Searching among crystals that contain indium for a prescribed band gap

We seek, among 10 crystals that contain indium, a crystal with a band gap of 2.46 eV to within 0.10 eV. Each candidate is calculated in turn with RPBE+D3, using GPAW. Earlier calculations provide the formation energy for every candidate, as collected below.

| candidate | formation energy (eV/atom) |
|---|---|
| InP (R-3m) | −0.1962 |
| GaInSb2 (P3m1) | −0.1359 |
| NaSrIn3P4 (P-43m) | −0.3422 |
| InSe (zinc blende) | −0.3062 |
| AlInSe3 (Cc) | −0.7303 |
| Al2GaInO6 (R3) | −2.2205 |
| Al2GaInSe6 (P1) | −0.7397 |
| Li2LaIn (Heusler) | −0.4242 |
| AlGaIn2O6 (R3) | −1.8528 |
| GaInO3 (R32) | −1.5934 |

Earlier results for crystals that contain indium show that those with a higher formation energy mostly have a smaller band gap. This guides the choice among the candidates.

The first candidate is GaInO3, whose band gap comes out as 1.46 eV. This is too low, so a crystal with a lower formation energy comes next: Al2GaInO6, whose formation energy is −2.2205 eV/atom. It gives 2.95 eV. A straight line through the last two results puts the target at a formation energy of about −2.0143 eV/atom. Of the candidates left, AlGaIn2O6 comes nearest, with −1.8528 eV/atom, and it gives 1.95 eV. Taken together, the results so far and the rule that guided the search place the wanted crystal at a formation energy between −2.2205 eV/atom and −1.8528 eV/atom. None of the candidates not yet computed falls within that interval, so the search ends here without a match. The closest result was that of Al2GaInO6, at 2.95 eV.